**Screening crystals that contain niobium by mean nearest-neighbour distance**

The aim is a crystal with a mean nearest-neighbour distance of 2.0552 Å, within 0.0300 Å, chosen from 12 crystals that contain niobium. Candidates are calculated one by one with PBE in GPAW 26.7.0.

The table below lists the mean atomic mass of each candidate, which is already known.

| candidate | structure | mean atomic mass (u) |
|---|---|---|
| NbCo3 | Cu3Au type | 67 |
| TaNbP2 | Cm | 84 |
| TiTaNb2C4 | P2/m | 58 |
| TiNbPb2O6 | P4/mmm | 65 |
| TiNbSiC | P4/mmm | 45 |
| NbN | zinc blende | 53 |
| BaSrHfNbO6 | F-43m | 59 |
| Cs3NbO8 | I-42m | 52 |
| NbMoAs4 | Cm | 81 |
| NbAs | NiAs type | 84 |
| Ta2NbB6 | R-3m | 58 |
| NbCu | P4/nmm | 78 |

Among crystals that contain niobium, a higher mean atomic mass has mostly gone with a larger mean nearest-neighbour distance in earlier results, so I let that steer the search.

I start with NbAs, whose mean nearest-neighbour distance comes out at 2.6370 Å. Too high, then. I move to NbN, whose mean atomic mass is lower at 53 u, and get 2.0580 Å. That is within the tolerance, so this is the crystal I was looking for.